A search over biaxial strain in the (0001) plane for a target density of Ag (hcp)

This section searches for the biaxial strain in the (0001) plane that brings the density of Ag (hcp) to 10.32 g/cm³, within 0.02 g/cm³. All runs use PBE in VASP. The calculations are possible at -3.6, -2.4, -1.2 and 0 % and at no other setting.

We start at 0 % and obtain 10.01 g/cm³. The current value is too low, and stretching a crystal usually lowers its density. The next setting is therefore -1.2 %. It returns 10.15 g/cm³.

We fit a straight line to the last two runs and find the target at roughly -2.7 %. Running at -2.4 %, the nearest available setting, gives 10.31 g/cm³. This meets the target of 10.32 g/cm³ within the tolerance, and the search finishes after three runs.